# LiF (rock salt): setting the band gap by means of the biaxial strain in the (001) plane

A search was made for the biaxial strain in the (001) plane at which the band gap of LiF (rock salt) equals 9.108 eV to within 0.020 eV, using LDA as implemented in Quantum ESPRESSO. All calculations start from geometries that had been relaxed with PBEsol. Only the settings -1.6, -0.8, 0, +0.8 and +1.6 % can be examined, as the runs are restricted to these values.

The first calculation, at 0 %, gives 9.033 eV. The result lies below the target. To find out which way to go, a further run at +1.6 % was performed, which gives 8.816 eV. A linear estimate based on the two most recent runs places the target near −0.55 %, so the next calculation is made at −0.8 %, the closest available setting. It yields 9.109 eV. This is close enough to the target of 9.108 eV, and the search ended after three runs.